## Identifying, among crystals of space group P4_2/mmc, a crystal with a given density

Among 9 crystals of space group P4_2/mmc, a crystal with a density of 10.43 g/cm³, within 0.20 g/cm³, was sought by calculating the density of one candidate after another with PBEsol in CP2K.

The following table lists the candidates with their previously known mean atomic masses.

```
candidate	mean atomic mass (u)
SnSe	98.8
SnS	75.4
SbSe2F	74.7
PdSe	92.7
NiSe	68.8
PtSe	137.0
PtS	113.6
PdS	69.2
TiH	24.4
```

Among crystals of space group P4_2/mmc, a higher mean atomic mass has in earlier results mostly gone with a higher density, which served as a guide in choosing the next candidate.

The first candidate is NiSe, whose density comes out as 6.17 g/cm³.

The value being too low, the search turns to PtS, which has a higher mean atomic mass (113.6 u). Its calculated value is 10.19 g/cm³.

This is too low, so a crystal with a higher mean atomic mass is taken next: PtSe, with a mean atomic mass of 137.0 u. It gives 10.44 g/cm³.

Its result meets the target of 10.43 g/cm³ within the tolerance, which identifies it as the crystal sought.